## A wanted effective electron mass among crystals of space group I4/mmm

I look for an effective electron mass of 0.45 mₑ, within 0.02 mₑ, among 11 crystals of space group I4/mmm. Each candidate is calculated separately with PBEsol in VASP 6.6.1. Earlier calculations give the minimum direct gap of each candidate:

```
candidate   minimum direct gap (eV)
BaLi2Ta2O7                     2.48
Bi2SeO2                        1.44
Li5BrCl4                       5.91
Hf2Pb3O7                       2.03
CaLi2Ta2O7                     2.55
SrLi2Ta2O7                     2.53
Li2PdH4                        1.99
Li2NiH4                        0.79
Li4AgF5                        2.55
Li3Cl2F                        6.21
CaO2                           3.02
```

I rely on a trend seen in earlier results for crystals of space group I4/mmm: a larger minimum direct gap usually means a larger effective electron mass.

I start with Li3Cl2F. Its effective electron mass comes out at 0.55 mₑ. Too high. Moving to a smaller minimum direct gap, the next choice is Li5BrCl4 (5.91 eV), which yields 0.44 mₑ. This crystal fits, which ends the search.